Using UPET with PET-MAD-S 1.6, the density is calculated for one of 8 crystals of space group Pm after another, until one comes within 0.200 g/cm³ of 4.766 g/cm³.

To guide the choice, the mean atomic mass is known for all candidates:

<table>
<tr><th>candidate</th><th>mean atomic mass (u)</th></tr>
<tr><td>TaGe</td><td>127</td></tr>
<tr><td>Ba4ClF7</td><td>60</td></tr>
<tr><td>Al3Ga3As5N</td><td>57</td></tr>
<tr><td>Al2AsP</td><td>40</td></tr>
<tr><td>AlGa2As2P</td><td>58</td></tr>
<tr><td>Pd3PtSi3Ge</td><td>84</td></tr>
<tr><td>TaVO5</td><td>45</td></tr>
<tr><td>Al4SbAsP2</td><td>46</td></tr>
</table>

For crystals of space group Pm, earlier results point to a simple pattern: the mean atomic mass and the density tend to rise together. A higher mean atomic mass mostly means a higher density, and the choice follows from that.

1. A first calculation for AlGa2As2P yields a density of 4.370 g/cm³.
2. That is below the target. Next comes Pd3PtSi3Ge, with a higher mean atomic mass of 84 u, and it gives 9.169 g/cm³.
3. A linear estimate from the last two results points to a mean atomic mass of about 60 u. Ba4ClF7, at 60 u, is the nearest of those left, and its result is 4.831 g/cm³.

That matches 4.766 g/cm³ within the tolerance, so this crystal is the one sought, found after three runs.